It is asked at which biaxial strain in the (001) plane the Fermi velocity of GaRu (CsCl type) reaches 4.852 ×10⁵ m/s, within 0.006 ×10⁵ m/s. The question is answered by calculations with TM in VASP. The settings open to calculation are restricted to -1.5, -0.75, 0, +0.75 and +1.5 %.

The starting point is −0.75 %, for which 4.931 ×10⁵ m/s is found. The value obtained is too high. To establish which way to go, a further run is carried out at −1.5 %, which yields 4.978 ×10⁵ m/s.

If the last two runs are joined by a straight line, the target is reached at about +0.51 %. The nearest setting that can be used is +0.75 %, where the value is 4.864 ×10⁵ m/s. The direction of the last step was correct, but its size was too small. At +1.5 %, further along, 4.849 ×10⁵ m/s is obtained. The deviation from the target of 4.852 ×10⁵ m/s is within the tolerance, so the search stops here, after four runs in all.